### Search among phosphorus-doped crystals by substitution energy

Which of 14 phosphorus-doped crystals has a substitution energy of 4.683 eV, within 0.300 eV? The substitution energy is calculated for one candidate at a time with HSE06 in the unnamed code.

Earlier calculations give the following values of change in volume per atom for the candidates.

```json
[
  {"candidate": "TiO2", "crystal structure": "I4_1/amd", "defect": "P-doped, cell of 30 atoms", "change in volume (%)": 5.3},
  {"candidate": "Sr2TiO4", "crystal structure": "I4/mmm", "defect": "P-doped, cell of 35 atoms", "change in volume (%)": 6.6},
  {"candidate": "Sr2RuO4", "crystal structure": "I4/mmm", "defect": "P-doped, cell of 35 atoms", "change in volume (%)": 4.1},
  {"candidate": "Ca2Ga2O5", "crystal structure": "Ima2", "defect": "P-doped, cell of 36 atoms", "change in volume (%)": 6.9},
  {"candidate": "AlAgO2", "crystal structure": "Pna2_1", "defect": "P-doped, cell of 32 atoms", "change in volume (%)": 3.9},
  {"candidate": "TaNO", "crystal structure": "P2_1/c", "defect": "P-doped, cell of 48 atoms", "change in volume (%)": 2.3},
  {"candidate": "ZrB2", "crystal structure": "P6/mmm", "defect": "P-doped, cell of 24 atoms", "change in volume (%)": 2.6},
  {"candidate": "LiNbO3", "crystal structure": "R-3", "defect": "P-doped, cell of 40 atoms", "change in volume (%)": 7.3},
  {"candidate": "ZnIn2SnAs4", "crystal structure": "I-42m", "defect": "P-doped, cell of 32 atoms", "change in volume (%)": -0.7},
  {"candidate": "AgInTe2", "crystal structure": "I-42d", "defect": "P-doped, cell of 32 atoms", "change in volume (%)": -2.4},
  {"candidate": "Sr3Al2O6", "crystal structure": "I4/mmm", "defect": "P-doped, cell of 44 atoms", "change in volume (%)": 4.3},
  {"candidate": "Mo3Te4", "crystal structure": "R-3", "defect": "P-doped, cell of 28 atoms", "change in volume (%)": -1.3},
  {"candidate": "ZnGeO3", "crystal structure": "Pnma", "defect": "P-doped, cell of 40 atoms", "change in volume (%)": 4.5},
  {"candidate": "ZnGaNO", "crystal structure": "Pca2_1", "defect": "P-doped, cell of 32 atoms", "change in volume (%)": 4.0}
]
```

For phosphorus-doped crystals, earlier results point to a trend: a larger change in volume per atom mostly comes with a higher substitution energy. The choice of candidates follows it.

First comes P-doped Ca2Ga2O5, whose substitution energy comes out as 6.905 eV. Too high. Moving to a smaller change in volume per atom, the next choice is P-doped Sr3Al2O6 (4.3 %), which yields 7.680 eV. Against the rule of thumb, P-doped Sr3Al2O6 moved the result away from the target. Clearly the change in volume per atom is not the only factor, and the search goes on. With the value above the target, P-doped TaNO is tried next for its smaller change in volume per atom of 2.3 %. The result is 4.724 eV. With this crystal found, the search is complete after three runs.